Consider 13 crystals of space group R-3m that contain sulfur. Using PBE in VASP 6.6.1, we calculate the density candidate by candidate until one reaches 6.629 g/cm³ within 0.200 g/cm³.

The mean atomic mass is already known for every candidate and is listed in the table below.

```json
[
  {"candidate": "BaAu4S6", "mean atomic mass (u)": 102},
  {"candidate": "Ge2SeS", "mean atomic mass (u)": 64},
  {"candidate": "ZrSn3S8", "mean atomic mass (u)": 59},
  {"candidate": "Ni3Sn2S2", "mean atomic mass (u)": 68},
  {"candidate": "CaTi4S8", "mean atomic mass (u)": 38},
  {"candidate": "KSbS2", "mean atomic mass (u)": 56},
  {"candidate": "LuTaS2", "mean atomic mass (u)": 105},
  {"candidate": "NaCrS2", "mean atomic mass (u)": 35},
  {"candidate": "ScIn3Fe2S8", "mean atomic mass (u)": 54},
  {"candidate": "AuSbS2", "mean atomic mass (u)": 96},
  {"candidate": "CaGeS2", "mean atomic mass (u)": 44},
  {"candidate": "KInS2", "mean atomic mass (u)": 55},
  {"candidate": "Ga2TeS", "mean atomic mass (u)": 75}
]
```

To guide the choice, we use what earlier results for crystals of space group R-3m that contain sulfur show, namely that a higher mean atomic mass usually comes with a higher density.

The first candidate is NaCrS2, and its density comes out as 3.196 g/cm³. That falls short, so we pick a candidate with a higher mean atomic mass, namely Ni3Sn2S2 (68 u), which yields 6.759 g/cm³. With this result the search ends, since the crystal matches the target of 6.629 g/cm³.